We want the minimum direct gap of Ga3AlN4 (P-43m) at 2.152 eV, within 0.030 eV. Calculations with LDA in Quantum ESPRESSO tell us which biaxial strain in the (110) plane achieves this. We restrict the search to 0, +1, +2 and +3 %, since these are the only settings at which a run is possible.

The first run, at 0 %, gives 2.525 eV.

Our first choice is the setting at one end of the range, and the result is too high. Only one side is left to search. We continue with +2 %, which gives 2.172 eV.

That value lies close enough to the target, 2.152 eV, and we stop after two runs.